## Reaching a target mean nearest-neighbour distance for AlGa3AsP3 (R3m) by varying the biaxial strain in the (0001) plane

We look for the biaxial strain in the (0001) plane that brings the mean nearest-neighbour distance of AlGa3AsP3 (R3m) to 2.3558 Å, with a tolerance of 0.0007 Å. The calculations use PET-OMAD-S+D3(BJ) as implemented in UPET. Runs can be carried out at 0, +1, +2 and +3 % but not in between or beyond these settings.

Our first run is at 0 % and gives 2.3463 Å.

So far the value is too low. Since stretching a crystal usually moves its atoms apart, the next run moves to the side that this points to, with +2 %, and gives 2.3554 Å.

That is within the tolerance, so the search stops here.